Among 9 crystals with the Heusler structure, a crystal with a net spin moment per atom of 1.27 μB ± 0.04 μB is sought. Candidates are calculated one by one with PBEsol in SIESTA 5.4.2. The calculations used structures previously relaxed with PBE.

The density of states near the Fermi level of each candidate, known from earlier calculations, is listed below.

| candidate | DOS within 0.2 eV of the Fermi level (states/eV per atom) |
|---|---|
| MnGaCo2 | 0.61 |
| MnCo2Si | 0.31 |
| GaNi2Ru | 1.49 |
| CrCo2Si | 0.57 |
| MnInNi2 | 0.70 |
| VCo2Si | 0.99 |
| MnCo2Ge | 0.34 |
| Ta2CoMo | 0.73 |
| NbMn2Al | 0.77 |

Trend for crystals with the Heusler structure from earlier results: higher density of states near the Fermi level, mostly smaller net spin moment per atom. The search follows this trend.

1. The first candidate is MnGaCo2. Its net spin moment per atom comes out as 1.03 μB.
2. This is too low, so a crystal with a lower density of states near the Fermi level is next: MnCo2Ge, with a density of states near the Fermi level of 0.34 states/eV per atom. It gives 1.25 μB.

This is within the tolerance of the target, so this crystal is the one sought.